The question here is at which biaxial strain in the (001) plane the volume per atom of AlInAs2 (P-4m2) reaches 25.895 Å³, within 0.040 Å³. We'll answer it with PBEsol calculations in VASP. The runs are limited to -1.2, 0, +1.2 and +2.4 %, with nothing in between.

At 0 %, the result is 25.388 Å³. We know that stretching a crystal usually gives it more volume. With the current value too low, the sensible next step is +1.2 %, and that gives 25.656 Å³.

If you draw a straight line through the last two points, it reaches the target near +2.3 %. So we go to +2.4 %, the closest available, and get 25.904 Å³. That lands inside the tolerance around the target of 25.895 Å³, so we stop.